Progress on adjusting biaxial strain in its plane to bring the work function of VClO (single layer) to a target value

We want to find the biaxial strain in its plane at which the work function of VClO (single layer) comes to 5.091 eV, to within 0.020 eV, using PBEsol calculations in GPAW with local orbitals. Only the settings -2.4, -1.2, 0, +1.2 and +2.4 % are available for runs.

The first run, at 0 %, gives 5.186 eV. Too high, and with one run we do not know in which direction to change the setting. The second run, at −2.4 %, gives 5.019 eV. From a linear estimate through the last two points, the target lies near −1.4 %. We ran the closest available setting, −1.2 %, and obtained 5.098 eV. That meets the target of 5.091 eV within the tolerance, which ends the search after three runs.

All runs mentioned above appear in the table below, in the same order in which they were made.

| strain (%) | work function (eV) |
|---|---|
| 0 | 5.186 |
| −2.4 | 5.019 |
| −1.2 | 5.098 |